# Target lattice parameter c for Ge2Pb (P-6m2): search over share of Ge replaced by Si

The aim is to find the share of Ge replaced by Si at which the lattice parameter c of Ge2Pb (P-6m2) reaches 21.724 Å, within 0.040 Å. This is determined by calculations with PET-OMat-S in UPET. Calculations are available only at the following settings: 0, 12.5, 62.5, 75 and 100 %.

A first calculation at 75 % gives 21.172 Å. This is below the target, and a single run does not show which way to go, so a second run is made at 62.5 %. It gives 21.294 Å. A linear estimate based on the last two runs points to about 18 %, and the nearest available setting, 12.5 %, yields 21.700 Å. The deviation from the target is within the tolerance. The search therefore ends.